Screening of crystals of three elements for a chosen volume per atom

The question here is which of 12 crystals of three elements has a volume per atom of 14.2 Å³, within 0.6 Å³. I calculated the volume per atom for one candidate at a time with CHGNet 0.3.0+D3(BJ) in the chgnet package. The following table gives the known mean atomic mass for every candidate.

```
candidate,structure,mean atomic mass (u)
BaCuSb,P6_3/mmc,107.55
Al4SbAs3,P-43m,56.81
NaBH4,F-43m,6.31
BaTiO3,R3m,46.64
Mo2Te3Se,P3m1,108.95
GaInP2,P3m1,61.62
KNiF3,cubic perovskite,30.96
Si7SnC8,Cm,25.71
LaSb5O12,R-3m,52.21
BiSbSe3,Cm,113.53
BiBrO,P4/nmm,101.63
SiGeO4,P6_3,27.45
```

The choice was guided by earlier results for crystals of three elements, in which a higher mean atomic mass mostly came with a larger volume per atom.

I began with NaBH4, which gave 8.8 Å³.

This is too low, so I turned to a crystal with a higher mean atomic mass: BaTiO3, whose mean atomic mass is 46.64 u. It gave 13.1 Å³.

A straight line through the last two results put the target at a mean atomic mass of about 56.96 u. Of the remaining candidates, Al4SbAs3 came nearest (56.81 u) and gave 23.8 Å³.

I estimated the required mean atomic mass at about 47.69 u with a straight line through the last two points. LaSb5O12, at 52.21 u, was the closest match left and gave 14.0 Å³.

This crystal is the one that was sought, and the search ended after four runs.